### Matching a target formation energy within a set of crystals with the cubic perovskite structure

Search among 9 crystals with the cubic perovskite structure for a formation energy of -3.1908 eV/atom, within 0.0400 eV/atom. Method: PBE in VASP 6.6.1, one candidate per run. Earlier calculations give the following values of mean nearest-neighbour distance for the candidates.

```
candidate,mean nearest-neighbour distance (Å)
CsCuCl3,2.7001
BaHfS3,2.7089
TlPbI3,3.4357
CsTlCl3,3.0275
CsTlI3,3.4055
CsTlBr3,3.1806
BaPbO3,2.3607
GdAlO3,2.0233
LiHgCl3,2.8674
```

For crystals with the cubic perovskite structure, earlier results indicate that mean nearest-neighbour distances and formation energies mostly rise together. Candidates are chosen accordingly.

Starting with TlPbI3, the calculation gives -0.6445 eV/atom.

A candidate with a smaller mean nearest-neighbour distance should bring the value down. The next one is GdAlO3, whose mean nearest-neighbour distance is 2.0233 Å, and it gives -3.2093 eV/atom.

With a target of -3.1908 eV/atom, this crystal meets the criterion, and no further crystals are needed.